For YScGa2O6 (P2_1/c), we search for the biaxial strain in the (001) plane that gives a density of 5.06 g/cm³, within 0.01 g/cm³. Each run uses SevenNet-0 in SevenNet 0.13.0. We pick the answer from -3, -2, -1 and 0 %, because those are the only settings we can run.

Starting at −2 %, we obtain 5.13 g/cm³. With the value too high, we turn to −1 %, because stretching a crystal usually lowers its density. This run gives 5.09 g/cm³. From the last two runs, a linear estimate gives about −0.2 %. The nearest setting we can use is 0 %, and it gives 5.06 g/cm³. This meets the target of 5.06 g/cm³ within the tolerance, which ends the search after three runs.